### Density of LiNbZnO4 (P4_122) as a function of biaxial strain in the (100) plane

We search for the biaxial strain in the (100) plane that brings the density of LiNbZnO4 (P4_122) to 4.988 g/cm³. The tolerance is 0.006 g/cm³. All runs use PBEsol in VASP 6.6.1. The settings available for runs are -1, -0.5, 0, +0.5 and +1 %, and no others.

The first run, at 0 %, gives 4.961 g/cm³. The current value is too low. The next setting follows from physics, because stretching a crystal usually lowers its density. We choose -1 %. It yields 5.020 g/cm³. A linear estimate from the last two runs points to about -0.46 %. We run at -0.5 %, the closest setting available. The result is 4.991 g/cm³. This result meets the target. The search stops after three runs.